We look for a crystal among 13 crystals of three elements with a shear modulus of 8.85 GPa. A deviation of up to 2.00 GPa is accepted. Each candidate is calculated separately with VASP 6.6.1 at the PBEsol level. For each candidate, the volume per atom is known from earlier calculations. The table lists these values.

\begin{tabular}{lr}
\hline
candidate & volume per atom (Å³) \\
\hline
WGe3O8 (Immm) & 10.1 \\
Al4AsP3 (Amm2) & 21.1 \\
Sr2MgS3 (P-3m1) & 23.4 \\
Rb2BrCl (P4/mmm) & 37.7 \\
Cs2TeCl6 (Fm-3m) & 31.5 \\
ZrZnCu2 (Heusler) & 14.4 \\
BaTa2O6 (Pbam) & 13.8 \\
Ag4BrCl3 (Pm-3m) & 20.9 \\
In2BiSb (P-4m2) & 36.3 \\
Li9BiSb2 (Immm) & 17.5 \\
Al5As4P (Imm2) & 22.4 \\
ZnHgSe2 (R3m) & 25.6 \\
YNiBi (half-Heusler) & 21.7 \\
\hline
\end{tabular}

Among crystals of three elements, a larger volume per atom mostly goes with a lower shear modulus. This comes from earlier results. It helps us pick the next candidate.

For In2BiSb, the first candidate, we get 16.19 GPa.

Too high. We move to a larger volume per atom and try Rb2BrCl (37.7 Å³). The result is 7.58 GPa.

This crystal meets the target of 8.85 GPa within the tolerance. We stop here, after two runs.